## Pressure needed for a given minimum direct gap in AlInCu2O4 (P2/m)

At which pressure does AlInCu2O4 (P2/m) reach a minimum direct gap of 1.21 eV, within 0.01 eV? Runs with PBEsol in ABINIT answer this. We can compute at 0, 1.5, 3 and 4.5 GPa, and at no setting in between.

The first calculation, at 0 GPa, returns 1.14 eV.

Run one sat at the edge of the available settings and came out too low. With one side left to search, 3 GPa is next. Result: 1.21 eV. This result is close enough to 1.21 eV, and the search ends.